Which of 12 films that contain potassium has a surface energy of 0.36 J/m², within 0.01 J/m²? We answer this by calculating candidates one by one with SevenNet-l3i5 in SevenNet 0.13.0.

The following table gives the mean nearest-neighbour distance of the candidates, as found in earlier calculations.

```
candidate          crystal structure    film  mean nearest-neighbour distance (Å)
K3BrCl2(001)                    Immm  20.7 Å                                3.180
KAg2SbTe4(100)                 I-42m  14.6 Å                                2.856
K2PbPCl(100)                    Cmmm   9.8 Å                                3.038
KLaTi2O6(100)                  I-42m   8.3 Å                                2.014
KAg3Se2(110)                    C2/m   8.5 Å                                2.640
KTiS2(11-20)                    R-3m   5.5 Å                                2.587
KNaF2(11-20)                    R-3m   3.5 Å                                2.265
K2Ba3Sr3(11-20)                  R3m  10.6 Å                                4.070
K4HfCS6(010)                    Imm2  17.0 Å                                2.390
KCaCO3F(11-20)                 P-6m2   5.2 Å                                1.798
Cs3K2AgSb2(11-20)               R-3m   9.3 Å                                3.334
KYF4(11-20)                     R-3m   6.0 Å                                2.257
```

Since earlier results for films that contain potassium show that a larger mean nearest-neighbour distance mostly goes with a lower surface energy, this trend serves as a guide in the search.

We begin with K2Ba3Sr3(11-20), which gives 0.06 J/m².

The result is too low. Following the rule of thumb, we pick K3BrCl2(001), which has a smaller mean nearest-neighbour distance of 3.180 Å, and obtain 0.26 J/m².

Joining the two most recent results by a straight line, the target should lie at a mean nearest-neighbour distance of roughly 2.735 Å. We therefore try KAg3Se2(110) (2.640 Å) and obtain 0.14 J/m².

With KAg3Se2(110) the result moved away from the target, so the mean nearest-neighbour distance does not account for everything. Being below the target, this points to a smaller mean nearest-neighbour distance, so we try KLaTi2O6(100) at 2.014 Å. It yields 0.80 J/m².

Following a straight line through the previous two results leads to a mean nearest-neighbour distance of about 2.431 Å, so the next candidate is K4HfCS6(010), at 2.390 Å. It gives 0.21 J/m².

A linear estimate from the last two results suggests a mean nearest-neighbour distance near 2.294 Å. The closest remaining candidate is KNaF2(11-20), at 2.265 Å, which yields 0.36 J/m².

That settles the search: this crystal is the one that was looked for.